The question was which strain along [0001] under uniaxial stress brings the band gap of ScGeSb3S7 (P3m1) to 0.989 eV, give or take 0.008 eV. I answered it with HSE06 runs in the unnamed code. The structures were relaxed with rVV10 before these calculations. Keep in mind that the settings are limited to -3, -2, -1 and 0 %.

The starting point was 0 %, which gave 1.033 eV. The first run used a setting at one end of the range, and its value was too high. So only settings on one side are left. Next I tried -2 %. It gives 0.934 eV. A linear estimate from the last two runs puts the target near -0.9 %. I used -1 %, the closest setting available. The result was 0.985 eV. This lies within the tolerance of the target. The search took three runs.

Below is each run I described, in the same order.

| strain (%) | band gap (eV) |
|---|---|
| 0 | 1.033 |
| -2 | 0.934 |
| -1 | 0.985 |